# Biaxial strain in the (0001) plane required for a target maximum zone-centre phonon frequency without LO shift of TiS2 (CdI2 type)

Calculations with PBE+D3(BJ) in GPAW determine the biaxial strain in the (0001) plane at which the maximum zone-centre phonon frequency without LO shift of TiS2 (CdI2 type) comes to 371.68 cm⁻¹, within 1.00 cm⁻¹. The accessible settings are limited to 0, +0.5, +1 and +1.5 %.

The first run, at 0 %, gives 382.75 cm⁻¹. The first run used an extreme setting and gave a value that is too high, which leaves settings on one side only. The next is +0.5 %, giving 378.14 cm⁻¹. The last two runs, joined by a straight line, reach the target at about +1.20 %. The run at +1 %, the nearest setting, yields 373.40 cm⁻¹. Right direction, too short a step. The next run, further on at +1.5 %, gives 368.56 cm⁻¹. The search ends without a match. Settings +1 % and +1.5 % are neighbours whose results bracket 371.68 cm⁻¹, yet both fall outside the tolerance. Closest is +1 %, at 373.40 cm⁻¹, and a straight line between the two results meets the target near +1.18 %.

The table lists every run above in the order in which it was made.

```
strain (%)  max. phonon at Γ, no LO shift (cm⁻¹)
0                                         382.75
0.5                                       378.14
1                                         373.40
1.5                                       368.56
```